Using MACE-MPA-0 in MACE, we look for the biaxial strain in the (0001) plane at which the volume per atom of GeTe (R3m) comes to 28.596 Å³, with a tolerance of 0.030 Å³. Our runs are limited to the settings -1.6, -0.8, 0, +0.8 and +1.6 %.

We start at −1.6 % and obtain 28.309 Å³. The current value is too low, and stretching a crystal usually gives it more volume. The next setting is therefore −0.8 %. It returns 28.434 Å³. Drawing a straight line through the last two results, we place the target at about +0.24 %. At 0 %, the nearest setting we can use, the result is 28.583 Å³. At 0 % we obtain 28.583 Å³, which matches the target of 28.596 Å³ within the tolerance, after three runs in total.